### Searching crystals of space group Cm for a target longitudinal speed of sound

Which of 12 crystals of space group Cm has a longitudinal speed of sound of 3.968 km/s, within 0.090 km/s? The longitudinal speed of sound is calculated for one candidate at a time. The calculations use Stillinger-Weber in LAMMPS 22 Jul 2025.

The table below shows the volume per atom for each candidate. These values come from earlier calculations.

\begin{tabular}{lr}
\hline
candidate & volume per atom (Å³) \\
\hline
Zn5SeS4 & 20.52 \\
Zn4TeS3 & 22.20 \\
Zn3HgTe2Se2 & 26.77 \\
Cd6HgTe6Se & 32.98 \\
Zn3Cd5Te8 & 31.77 \\
Zn3HgTe3Se & 28.16 \\
Zn6Cd2SeS7 & 21.44 \\
Zn2Cd2HgTe5 & 31.56 \\
ZnCd4Te2Se2S & 28.27 \\
Cd8Te6SeS & 31.91 \\
ZnHg3Te4 & 32.29 \\
Hg4Te3Se & 32.25 \\
\hline
\end{tabular}

Earlier results for crystals of space group Cm show a trend. Those with a larger volume per atom mostly have a lower longitudinal speed of sound. This guides the choice.

The search begins with Hg4Te3Se. The longitudinal speed of sound is 2.819 km/s. Too low. The next candidate needs a smaller volume per atom. That is Zn3HgTe2Se2, at 26.77 Å³. Its result is 3.998 km/s. The search ends here. This crystal is the one sought.